At which pressure does Zr2NO (R-3m) attain a density of 7.40 g/cm³ (tolerance 0.02 g/cm³)? This is addressed with SevenNet-l3i5 calculations performed in SevenNet 0.13.0. Calculations are available only at the following settings: 0, 2.5, 5, 7.5 and 10 GPa.

The search starts at 2.5 GPa, giving 7.23 g/cm³.

The current value is too low. Since pressure raises the density, the next run uses 7.5 GPa and gives 7.39 g/cm³. This agrees with the target within the tolerance. The search ends after two runs.